For SnS2 (single layer), the share of S replaced by Se yielding an in-plane Young's modulus of 69.19 N/m to within 0.50 N/m is sought. PET-MAD-S 1.6+D3(BJ) calculations with UPET 0.3.1 are used for this purpose. The accessible settings were limited to 0, 12.5, 50, 75 and 100 %, and no intermediate values were considered.

The first run, at 12.5 %, gives 67.76 N/m. Being too low, this value is followed by a second run at 75 %, which is needed to determine the direction of change and gives 60.95 N/m. Since the previous step increased the deviation, a run on the opposite side, at 0 %, is performed and gives 69.33 N/m. This result is within the tolerance, so the search was concluded. By interpolating between the calculated points, a value of precisely 69.19 N/m is expected near 1.1 %.